For BiVO4 (I4_1/amd), the strain along [110] under uniaxial stress giving a uniaxial stress of 0.5 GPa within 0.1 GPa is sought through PBE calculations in VASP. Runs are available at -2.4, -1.2, +1.2 and +2.4 % and at no intermediate values.

Starting from +2.4 %, the result is 0.9 GPa. The value so far is too high. Since more stretching needs more tensile stress, the next run uses +1.2 % and gives 0.5 GPa. This lies within the tolerance of the target, so the search ends after two runs.